**Choice of biaxial strain in its plane for a target film height of InSbTeSe2 (single layer)**

Target: a film height of 6.629 Å for InSbTeSe2 (single layer), within 0.007 Å. The biaxial strain in its plane is varied, and each run is calculated with revPBE+D3(BJ) in Quantum ESPRESSO. The available settings are limited to 0, +0.5, +1 and +2 %.

At 0 %, the first run yields 6.700 Å.

With the value of the first run too high at the extreme setting, the search can proceed in one direction only. It continues with +1 %, giving 6.630 Å.

This satisfies the target within tolerance, and the search ends.